**Finding a suitable density of states near the Fermi level among films that contain tungsten**

Among 10 films that contain tungsten, the aim was to find one with a density of states near the Fermi level of 0.37 states/eV per atom, within 0.02 states/eV per atom. Each candidate was calculated separately with PBEsol in VASP 6.6.1. The following table gives the mean nearest-neighbour distance of the candidates, which had been calculated earlier.

```
candidate,crystal structure,film,mean nearest-neighbour distance (Å)
Rb2WCl6(111),Fm-3m,22.7 Å,2.603
TiAl4W(010),Amm2,7.6 Å,2.670
NbWSi4(100),–,"8 Å, Si at the surface",2.549
AgW3(111),–,"7 Å, Ag at the surface",2.615
ZrVWC2(11-20),R3m,6.2 Å,2.034
Cu5W(10-10),P6_322,11.6 Å,2.494
WMoSi4(010),Cmmm,7.8 Å,2.525
WMoN2(11-20),P3m1,7.3 Å,1.978
WMoO4(010),Cmmm,10.5 Å,1.943
WN(11-20),WC type,14.2 Å,2.145
```

Since earlier results for films that contain tungsten mostly paired a larger mean nearest-neighbour distance with a higher density of states near the Fermi level, this was used to decide which candidate to try.

For the first candidate, NbWSi4(100), the density of states near the Fermi level was 0.58 states/eV per atom.

This was too high, so a crystal with a smaller mean nearest-neighbour distance was chosen next: Cu5W(10-10), whose mean nearest-neighbour distance was 2.494 Å. It gave 0.81 states/eV per atom.

The result for Cu5W(10-10) moved away from the target, against the rule of thumb, which showed that the mean nearest-neighbour distance was not all that mattered. The search continued. Because the result was too high, the search turned to a smaller mean nearest-neighbour distance. WMoN2(11-20), with a mean nearest-neighbour distance of 1.978 Å, gave 0.46 states/eV per atom.

The value was too high. The next candidate therefore had a smaller mean nearest-neighbour distance: WMoO4(010), with 1.943 Å, which gave 0.36 states/eV per atom.

Since this was close enough to 0.37 states/eV per atom, this crystal was the one looked for and the search ended after four runs.